Our task is to find the biaxial strain in the (0001) plane at which AlN (wurtzite) has a band gap of 3.905 eV, within 0.040 eV. Calculations with rev-vdW-DF2, run in CP2K, will answer it. We can carry out runs at 0, +1.2, +2.4 and +3.6 % and at no other settings.

The search opens with a run at 0 %, which gives 4.148 eV.

An extreme setting was used first, and it produced a value above what we want. The search can only go one way from there. The next run, with +1.2 %, gives 3.904 eV.

This result lies within the tolerance, which completes the search.